## Screening crystals that contain oxygen for a target minimum direct gap

The question here is which of 8 crystals that contain oxygen has a minimum direct gap of 3.257 eV, to within 0.060 eV. I calculated the minimum direct gap of the candidates one after another with RPBE+D3, using VASP 6.6.1.

The table below gives the known mean atomic mass of every candidate.

```
candidate  structure  mean atomic mass (u)
MgSnO2          P4mm                  43.8
SiO2          rutile                  20.0
Mg3ZnO4        Pm-3m                  25.3
SnO2          P3_221                  50.2
Mg3ZnO4         Cmmm                  25.3
BiBrO         P4/nmm                 101.6
MgZn2O3        I-4m2                  33.8
BiClO         P4/nmm                  86.8
```

Among crystals that contain oxygen, a higher mean atomic mass has in earlier calculations mostly gone together with a smaller minimum direct gap, and I relied on this to choose the next candidate.

1. I began with SnO2 and found a minimum direct gap of 1.884 eV.
2. With the result too low, I selected SiO2, which has a lower mean atomic mass of 20.0 u. It yielded 5.164 eV.
3. Drawing a straight line through the two most recent points, I expect the target at a mean atomic mass of roughly 37.6 u. I therefore calculated MgZn2O3, whose mean atomic mass of 33.8 u is the closest left, and obtained 1.476 eV.
4. The value falls short of the target. I therefore chose a candidate with a lower mean atomic mass, namely Mg3ZnO4 (Pm-3m) (25.3 u), and obtained 3.262 eV.

The crystal thus meets the criterion, and the search was complete after four runs.